## Matching a target longitudinal speed of sound within crystals of space group P-3m1

I search 12 crystals of space group P-3m1 for a longitudinal speed of sound of 4.404 km/s, within 0.100 km/s, calculating each candidate in turn with PBEsol in Quantum ESPRESSO 7.5. The candidates and their known mean atomic mass are as follows.

| candidate | mean atomic mass (u) |
|---|---|
| Cs2RbCl3 | 76.27 |
| CdPb2Se3 | 127.29 |
| Sr2CaSe3 | 75.37 |
| Y3MgTl2 | 116.63 |
| CaAl2Si2 | 30.04 |
| Cd2HgF6 | 59.93 |
| SrCa2Te3 | 91.76 |
| Be2AlRh3 | 58.96 |
| Ba2SrHg3 | 160.67 |
| CaCd2As2 | 82.95 |
| SnPb2S3 | 104.88 |
| NaLi2LaSb2 | 69.88 |

For crystals of space group P-3m1, earlier results link a higher mean atomic mass to a lower value of longitudinal speed of sound in most cases. I pick candidates with this in mind.

I start with NaLi2LaSb2, which gives 4.190 km/s.

The result is below the target. Next is Cd2HgF6, with a lower mean atomic mass of 59.93 u, which gives 4.351 km/s.

The result lies within the tolerance, so this crystal is the one sought.